Candidates: 9 crystals of three elements. Wanted: a minimum direct gap of 2.6 eV, allowing 0.2 eV. Each is calculated in turn with PW91 in VASP 6.6.1. The table gives the mean atomic mass of every candidate, already known before the search.

```
candidate            mean atomic mass (u)
LiBO2 (I-42d)                       12.44
LiAlO2 (R-3m)                       16.48
CdPb5Te6 (C2/m)                    159.50
Si7Ge8Sn (P-4m2)                    56.02
Li2SnF6 (P-31m)                     27.40
GeSnO4 (Cmmm)                       42.56
TiSi2O6 (C222)                      22.23
HfSi2O6 (C2)                        36.74
KNaO (half-Heusler)                 26.03
```

For crystals of three elements, a higher mean atomic mass has mostly gone with a smaller minimum direct gap in earlier results. This guides the choice here.

The first crystal calculated is LiBO2, giving 7.5 eV. The value is too high, so the next pick has a higher mean atomic mass. GeSnO4, with 42.56 u, gives 0.6 eV. Linear estimate from the last two results: target near a mean atomic mass of 33.83 u. Closest remaining candidate is HfSi2O6 (36.74 u). Result: 5.3 eV. Nothing found after three runs. The results and the guiding rule place the wanted mean atomic mass between 36.74 u and 42.56 u. No candidate left untried lies there. Nearest was GeSnO4, with 0.6 eV.